Question: which of 11 crystals that contain bismuth has a density of 2.976 g/cm³, within 0.300 g/cm³? The density is calculated with PET-MAD-S 1.6 in UPET, one candidate at a time. Candidates and their known mean atomic mass:

```
candidate     structure  mean atomic mass (u)
Rb2HgBiF6         Fm-3m                    69
PtBi2              Pa-3                   204
K2CuBiBr6         Fm-3m                    83
Ga2In2BiSbP2       P3m1                    95
GeSnBi2Te5           Cm                   139
SrZrPt2Bi2          R3m                   164
Na6BiN            P-6m2                    45
KBiF6          P4_2/mcm                    45
TlBi          CsCl type                   207
CsRe2BiO8         P-3m1                    70
CuBiS2              R3m                    84
```

For crystals that contain bismuth, mean atomic mass and density mostly rise together: a higher mean atomic mass, a higher density. This guides which candidate comes next.

1. The first candidate is CsRe2BiO8. Its density is 5.166 g/cm³.
2. The result is above the target. Na6BiN has a lower mean atomic mass (45 u) and is tried next. It gives 3.144 g/cm³.

That matches 2.976 g/cm³. Search done after two runs.